### Matching a target mean nearest-neighbour distance among crystals that contain selenium

Calculations with HSEsol, run in VASP 6.6.1, are made one candidate at a time to find which of 11 crystals that contain selenium reaches a mean nearest-neighbour distance of 2.67 Å, within 0.02 Å. Already available for all candidates is the mean atomic mass, shown in the table.

```
candidate,mean atomic mass (u)
CaMg3Se4 (Cm),53.61
HgPbSeS (P3m1),129.71
Zn3HgSe4 (P-4m2),89.08
CdHgSeS (P3m1),106.01
ZnHgSeS (P3m1),94.25
CdSe (rock salt),95.69
Hg2SeS (P-4m2),128.05
Zn3CdSe4 (P-4m2),78.05
GaCuSe2 (I-42d),72.80
Sn2PbSe3 (P-3m1),113.59
Pb2SeS (P-4m2),131.36
```

Earlier results for crystals that contain selenium show that those with a higher mean atomic mass mostly have a larger mean nearest-neighbour distance. This guides the choice of candidates.

The search begins with Hg2SeS. Its mean nearest-neighbour distance is 2.57 Å.

To bring the value up, the search moves to a higher mean atomic mass. With 131.36 u, Pb2SeS is chosen, and it gives 2.86 Å.

Too high. A lower mean atomic mass should help, so HgPbSeS (129.71 u) comes next and yields 2.66 Å.

At 2.66 Å, HgPbSeS is close enough to 2.67 Å, so the search ends here after three runs.